**Searching point defects in crystals that contain scandium for a target change in volume per atom**

One at a time, 9 point defects in crystals that contain scandium are calculated with rev-vdW-DF2 in Quantum ESPRESSO until one reaches a change in volume per atom of -0.726 %, within 0.100 %.

The table lists the distance to the site's neighbours for each candidate, taken from earlier calculations.

| candidate | crystal structure | defect | mean distance to neighbours (Å) |
|---|---|---|---|
| ScGe2BiTe5 | R3m | 12.5% Al | 2.7361 |
| ScInGe2Te5 | P3m1 | 20% Sb | 2.7129 |
| Sc2Ge2S5 | P-3m1 | Br-doped, cell of 36 atoms | 2.9288 |
| Sc4GeTe7 | P-3m1 | Sb-doped, cell of 36 atoms | 2.9665 |
| ScGe2SbSe5 | P3m1 | 5% Cl | 2.6658 |
| Sc2Ge2Te5 | P-3m1 | Sb-doped, cell of 36 atoms | 2.8742 |
| Sc2GeTe4 | R3m | 25% P | 2.4790 |
| ScGe2SbTe5 | P3m1 | Mg-doped, cell of 36 atoms | 3.0251 |
| Sc2GeSb2Se7 | P-3m1 | 14.3% I | 3.4211 |

Within point defects in crystals that contain scandium, earlier results indicate that the change in volume per atom is mostly larger where the distance to the site's neighbours is larger. This guides which candidate comes next.

First calculated is ScInGe2Te5 with 20% Sb: -1.107 %.

A larger distance to the site's neighbours should raise the result, so ScGe2BiTe5 with 12.5% Al (2.7361 Å) follows and gives -0.846 %.

Below the target. Next is Sb-doped Sc2Ge2Te5, whose distance to the site's neighbours is larger at 2.8742 Å, giving -0.755 %.

This crystal is the one sought, and the search ends.